Searching among crystals of space group P2/m for a target longitudinal speed of sound

Looking for a longitudinal speed of sound of 6.2 km/s within 0.1 km/s among 11 crystals of space group P2/m, calculating one candidate at a time with PBEsol in VASP. For a start, here is the mean nearest-neighbour distance of each candidate from earlier calculations.

\begin{tabular}{lr}
\hline
candidate & mean nearest-neighbour distance (Å) \\
\hline
HfTiMo2 & 2.684 \\
PtSnO4 & 2.010 \\
AlGaCu2O4 & 1.873 \\
ScAl2GaN4 & 2.064 \\
Mg4ZrSnO8 & 2.036 \\
SrCaBrN & 2.657 \\
Y2Sc2AlInN6 & 2.258 \\
AlNiCu2 & 2.480 \\
LuScIn2N4 & 2.291 \\
ScAlGa2N4 & 2.090 \\
Sc2InBN4 & 1.758 \\
\hline
\end{tabular}

Among crystals of space group P2/m, a larger mean nearest-neighbour distance mostly goes with a lower longitudinal speed of sound in earlier results. We use that to guide the choice. Starting with Sc2InBN4: 6.5 km/s. Too high, so we chose AlGaCu2O4, with a larger mean nearest-neighbour distance of 1.873 Å. It gives 6.9 km/s. The result for AlGaCu2O4 goes against the guide, so there is more at play than mean nearest-neighbour distance. We keep going. Since the value exceeds the target, the next candidate is Mg4ZrSnO8, whose mean nearest-neighbour distance is larger at 2.036 Å. Its result is 7.4 km/s. That went the wrong way for Mg4ZrSnO8. Mean nearest-neighbour distance clearly isn't the whole story, but the search goes on. Since the value exceeds the target, the next candidate is LuScIn2N4, whose mean nearest-neighbour distance is larger at 2.291 Å. Its result is 6.2 km/s. That settles it: this is the crystal we were looking for.